## Tuning the minimum optical phonon frequency of SiGe (wurtzite) by biaxial strain in the (0001) plane

The question is: what biaxial strain in the (0001) plane brings the minimum optical phonon frequency of SiGe (wurtzite) to 117.0 cm⁻¹, to within 0.5 cm⁻¹? The calculations use Tersoff in LAMMPS. The available settings are 0, +1.2, +2.4 and +3.6 %. Values between them cannot be run.

Run 1 is at 0 % and gives 126.1 cm⁻¹. The result of the first run, made at the edge of the range of settings, was above the target. This leaves settings on one side only. Of these, +2.4 % is run next, with the result 120.0 cm⁻¹. A linear estimate from the last two runs puts the target near +3.6 %. We use the closest available setting, +3.6 %. It gives 117.0 cm⁻¹. The result meets the target of 117.0 cm⁻¹ within the tolerance. The search stops here.